Which of these 13 crystals of space group P3m1 has a maximum atomic spin moment of 3.348 μB, within 0.100 μB? The maximum atomic spin moment is calculated with PBE in the unnamed plane-wave code, one candidate at a time.

Here is the density of states near the Fermi level for each candidate, taken from earlier calculations.

```
candidate,DOS within 0.2 eV of the Fermi level (states/eV per atom)
VSi3C4,0.255
GaCuO2,0.410
V2Si3C5,0.401
MgCd2CuO4,0.458
TaCrMoC3,0.463
CoPd,1.034
FeCuSO,0.645
TiMnSbAs,0.689
FeCuSeO,0.651
TiWCN,0.295
LaY2TiO6,0.235
TiSi3SnC3,0.309
CoPtSi,0.629
```

The choice is guided by earlier results for crystals of space group P3m1, where the maximum atomic spin moment is mostly larger when the density of states near the Fermi level is higher.

The search begins with LaY2TiO6, at 0.685 μB. Too low. We move to a higher density of states near the Fermi level and try FeCuSeO (0.651 states/eV per atom), which gives 3.279 μB. This crystal is the one we were after, and the search ends.